For HfWTe4 (single layer), the mean nearest-neighbour distance should reach 2.794 Å, within 0.001 Å. The biaxial strain in its plane needed is found with PBE in VASP. The choice is limited to 0, +0.5, +1 and +1.5 %, since runs are possible only there.

The search starts at 0 %, which gives 2.791 Å. +0.5 % comes next and gives 2.794 Å. It was chosen because the value so far is too low and stretching a crystal usually moves its atoms apart. This meets the target of 2.794 Å within the tolerance after two runs.